# Target electron affinity within films with (11-20) faces

Target: an electron affinity of 4.1 eV within 0.1 eV, among 12 films with (11-20) faces. Each candidate is calculated in turn with PBE in SIESTA 5.4.2.

Below are the band gaps of all candidates, as calculated earlier.

```
candidate             crystal structure                    film  band gap (eV)
AlN(11-20)                     wurtzite                   7.8 Å            2.8
Y2ScAlN4(11-20)                     R3m                   4.9 Å            0.4
Ga3In2As5(11-20)                    R3m                   8.4 Å            1.1
CsNaCl2(11-20)                     R-3m                   6.7 Å            4.2
LaCuO2(11-20)                      R-3m                   7.6 Å            2.3
Ga5In10As11P4(11-20)                  –  11 Å, P at the surface            0.8
NaYO2(11-20)                       R-3m                   3.4 Å            3.0
Si2Sn(11-20)                       P3m1         8.3 Å, H-capped            1.3
MgZnCdO3(11-20)                    P3m1                   4.7 Å            1.1
MgZn4S5(11-20)                      R3m                   7.8 Å            2.9
Zn2SeS(11-20)                       R3m                   5.9 Å            2.3
AlB2P3(11-20)                      P3m1                   8.5 Å            0.5
```

In earlier results for films with (11-20) faces, band gaps and electron affinities mostly move in opposite directions: a larger band gap usually means a smaller electron affinity. This guides the choice.

Starting with AlN(11-20): electron affinity 2.8 eV. Below the target, so a smaller band gap is tried next. Si2Sn(11-20), at 1.3 eV, gives 3.4 eV. Since the result falls short, the next pick has a smaller band gap: AlB2P3(11-20) at 0.5 eV, yielding 4.5 eV. A straight line through the last two results gives a band gap of about 0.8 eV. The nearest candidate left, Ga5In10As11P4(11-20) with 0.8 eV, gives 4.1 eV. Match found after four runs: this crystal meets 4.1 eV within tolerance.